### Search over share of Ta replaced by Nb for a target lattice parameter c of TaGaO4 (P2/c)

For TaGaO4 (P2/c), the share of Ta replaced by Nb was sought at which the lattice parameter c equalled 4.9628 Å to within 0.0010 Å. The lattice parameter c was calculated with r2SCAN using VASP. Only the settings 0, 25, 50, 75 and 100 % were accessible to the calculations.

At 0 %, the initial calculation yielded 4.9787 Å.

Because the opening run sat at an extreme of the range and its result exceeded the target, the search continued from the one side left open. Setting 50 % was tried next and yielded 4.9687 Å.

A straight line through the last two results reached the target at about 80 %. The nearest available setting was 75 %, which gave 4.9631 Å.

This value satisfied the tolerance set for the target, and the search finished after three runs in total.